Searching crystals that contain antimony for a given volume per atom

Our goal is to find, among 14 crystals that contain antimony, a crystal with a volume per atom of 24.97 Å³, to within 0.60 Å³. The volume per atom is calculated with PBE+D3(BJ) in VASP, one candidate at a time.

Here is the mean atomic mass of each candidate, known before the search starts.

```json
[
  {"candidate": "InSb3", "structure": "P4bm", "mean atomic mass (u)": 120.03},
  {"candidate": "InSb3", "structure": "Fm-3m", "mean atomic mass (u)": 120.03},
  {"candidate": "Si8GeSb3S2", "structure": "P1", "mean atomic mass (u)": 51.91},
  {"candidate": "BiSb", "structure": "C2", "mean atomic mass (u)": 165.37},
  {"candidate": "Bi7Sb", "structure": "R3m", "mean atomic mass (u)": 198.08},
  {"candidate": "Sb2O3", "structure": "Fd-3m", "mean atomic mass (u)": 58.30},
  {"candidate": "InSb3", "structure": "Cu3Au type", "mean atomic mass (u)": 120.03},
  {"candidate": "InSb", "structure": "P4/nmm", "mean atomic mass (u)": 118.29},
  {"candidate": "MgSb", "structure": "rock salt", "mean atomic mass (u)": 73.03},
  {"candidate": "NiSb", "structure": "NiAs type", "mean atomic mass (u)": 90.23},
  {"candidate": "GeSb2Te4", "structure": "I-4m2", "mean atomic mass (u)": 118.08},
  {"candidate": "SbAs", "structure": "R3m", "mean atomic mass (u)": 98.34},
  {"candidate": "Mo3Sb7", "structure": "Im-3m", "mean atomic mass (u)": 114.02},
  {"candidate": "GaSb", "structure": "zinc blende", "mean atomic mass (u)": 95.74}
]
```

To choose the next candidate, we lean on earlier results for crystals that contain antimony, which show that those with a higher mean atomic mass mostly have a larger volume per atom.

We start with BiSb, and its volume per atom comes out as 32.49 Å³.

Too high. GeSb2Te4, whose mean atomic mass is 118.08 u, is lower in mean atomic mass and gives 30.80 Å³.

The result exceeds the target, so a lower mean atomic mass is needed. MgSb has 73.03 u and gives 24.92 Å³.

This is the one, so we stop the search here.